Screening crystals of space group I-42m for a target band gap

Among 13 crystals of space group I-42m, a crystal is sought whose band gap equals 1.8 eV to within 0.2 eV. Candidates are calculated one after the other with G0W0@PBE in VASP. All values refer to crystal structures that had been relaxed with PBEsol in an earlier step. For all candidates, the mean atomic mass is available beforehand. The values are as follows.

| candidate | mean atomic mass (u) |
|---|---|
| CaLi2SiO4 | 18.3 |
| InCd2AgSe4 | 95.4 |
| Rb2KTaO8 | 43.2 |
| NaInCd2Se4 | 84.8 |
| AlGaIn2Sb4 | 101.7 |
| ZrHf3O8 | 62.9 |
| Al2GaInSb4 | 90.7 |
| LiInCd2Se4 | 82.8 |
| K3TaO8 | 35.5 |
| CaLi2GeO4 | 23.8 |
| ZnBe3O4 | 19.6 |
| SrLi2GeS4 | 37.8 |
| ZrHf2TiO8 | 52.0 |

Earlier results for crystals of space group I-42m show that those with a higher mean atomic mass mostly have a smaller band gap. This guides the choice of candidates.

A first calculation for Rb2KTaO8 yields 6.2 eV.

Since the value is too high, a candidate with a higher mean atomic mass follows, namely InCd2AgSe4 with 95.4 u. The calculation gives 0.8 eV.

A straight line through the last two results puts the target at a mean atomic mass of about 85.7 u. Of those left, NaInCd2Se4 comes nearest (84.8 u), and it gives 1.9 eV.

For NaInCd2Se4, the value of 1.9 eV falls within the tolerance, which concludes the search after three runs.